Calculations with r2SCAN+D3(BJ) in GPAW are run on one candidate at a time to find which of 12 sheets that contain selenium has an electron affinity of 4.83 eV, within 0.05 eV.

The band gap of each candidate, from earlier calculations, is listed below.

| candidate | form | band gap (eV) |
|---|---|---|
| GeSnSe4 | single layer | 0.5 |
| BiSb3Se6 | single layer | 0.9 |
| WMoSe2S2 | 3 layers | 1.1 |
| Sb6Te7Se2 | single layer | 0.9 |
| ZrHf3Se8 | single layer | 0.9 |
| Bi2TeSe2 | parallel, Se over Se | 1.3 |
| Sb4Te5Se | 3 layers | 0.4 |
| GeSn3Se8 | 2 layers | 0.6 |
| Hf3Te2Se3S | 2 layers | 0.3 |
| Mo2TeSe2S | 2 layers | 1.3 |
| Ga3In3Se4S2 | 2 layers | 1.7 |
| Ga2SeS | single layer | 2.7 |

In sheets that contain selenium, as earlier results show, a smaller electron affinity mostly accompanies a larger band gap. The search uses this as a guide.

Candidate one is GeSn3Se8: 5.52 eV.

As the value is above the target, Bi2TeSe2 is chosen next for its larger band gap of 1.3 eV. It yields 4.67 eV.

The straight line through the two latest results meets the target at a band gap near 1.2 eV. The next candidate, WMoSe2S2 (1.1 eV), returns 4.15 eV.

WMoSe2S2 runs against the expected trend and moves away from the target. Other factors besides the band gap play a part. The search continues. As the value is below the target, BiSb3Se6 is chosen next for its smaller band gap of 0.9 eV. It yields 4.83 eV.

The search ends with this crystal, which meets the target after four runs.